I wanted one of 13 crystals that contain gallium with an effective hole mass of 1.707 mₑ, within 0.060 mₑ. The candidates were calculated one by one with PBE in CP2K. For each candidate, the minimum direct gap is already available from earlier calculations:

| candidate | minimum direct gap (eV) |
|---|---|
| Al2GaAsP2 (I-4m2) | 1.7 |
| Ga2CS (R3m) | 1.1 |
| YZnGaO4 (R3m) | 2.3 |
| AlGa3InN5 (Imm2) | 1.1 |
| ScGaBN3 (P-3m1) | 0.9 |
| YSc2GaN4 (R3m) | 1.5 |
| Al2GaSb2As (Imm2) | 0.4 |
| ScGa3In4N8 (Pm) | 0.4 |
| Al2GaN3 (P6_3mc) | 3.1 |
| Sc4AlGa3N8 (P-4) | 2.7 |
| Ga5As3P2 (R3m) | 0.5 |
| ScAl2Ga3As6 (P3m1) | 0.7 |
| Ga2InN3 (P6_3mc) | 0.5 |

The earlier results for crystals that contain gallium point to a trend: a larger minimum direct gap mostly goes along with a larger effective hole mass. That's what guides the choice here.

Starting with Sc4AlGa3N8, the calculated effective hole mass is 3.738 mₑ. Too high. Moving to a smaller minimum direct gap, the next candidate is ScGaBN3 (0.9 eV), which gives 1.073 mₑ. Too low. Moving to a larger minimum direct gap, the next candidate is Al2GaAsP2 (1.7 eV), which gives 0.251 mₑ. Al2GaAsP2 went in the opposite direction to what the minimum direct gap suggested, so the minimum direct gap is only a rough guide. Since the result is below the target, I picked a crystal with a larger minimum direct gap, YZnGaO4 with 2.3 eV, and got 1.677 mₑ. It's within the tolerance, so this is the one. Total: four runs.